At what share of Zn replaced by Mg does the lattice parameter a of Zn5CdSe6 (P3m1) reach 4.2027 Å, to within 0.0090 Å? We answer this with calculations using r2SCAN+D4 in the unnamed code. We can carry out runs at 0, 20, 60, 80 and 100 % and at no other settings.

Starting at 0 %, we find 4.0289 Å. An extreme setting was used first, and it produced a value below what we want. The search can only go one way from there. The next run, with 60 %, gives 4.1432 Å.

Drawing a straight line through the last two results, we expect the target at roughly 91 %. We run at 100 %, the closest available setting, and obtain 4.2279 Å. A linear estimate from the last two runs puts the target near 88 %. The nearest setting we can use is 80 %, and it gives 4.1835 Å. Here the search cannot succeed. The target of 4.2027 Å falls between the results for the adjacent settings 80 % and 100 %, and neither is within the tolerance. The nearer result belongs to 80 % and is 4.1835 Å. A straight-line estimate puts the target at about 89 %.